At which strain along [0001] under uniaxial stress does the volume per atom of Gd2C (R-3m) reach 22.22 Å³, within 0.03 Å³? We answer this with calculations using PBEsol in the unnamed code. For this question, the set of allowed settings is fixed: -3, -2, -1 and 0 %.

The first run, at 0 %, gives 22.66 Å³. At this point the result is too high. It is known that stretching a crystal usually gives it more volume. Applying this, the next setting is −1 %, and the run gives 22.49 Å³.

The linear estimate from the last two runs is about −2.6 %. At −3 %, the nearest available setting, the result is 22.15 Å³. The target lies between the results at −3 % and −1 %. So the next run is at −2 %, which lies between them. It gives 22.32 Å³. Here the search stops without success. The closest result is 22.15 Å³, from −3 %. It is one of two neighbouring settings, −3 % and −2 %, whose results lie on either side of the target of 22.22 Å³. Neither is within the tolerance. A straight line between these two results meets the target at about −2.6 %.

The runs described in this section appear in the table below, in the order in which they were carried out.

```
strain (%)  volume per atom (Å³)
0                          22.66
−1                         22.49
−3                         22.15
−2                         22.32
```